Pressure as a control parameter for the volume per atom of LaSe (rock salt)

Calculations with PBE in Quantum ESPRESSO are used to find the pressure at which the volume per atom of LaSe (rock salt) is 28.442 Å³, within 0.100 Å³. The set of settings at which runs are possible is limited to 0, 1.5, 3 and 6 GPa.

Starting at 3 GPa, the calculation returns 27.352 Å³.

The current value is too low. It is known that pressure lowers the volume per atom. The search therefore moves to 0 GPa, which yields 28.460 Å³.

With this result inside the tolerance, the search ends.

From interpolation between the calculated points, a value of exactly 28.442 Å³ corresponds to about 0.05 GPa.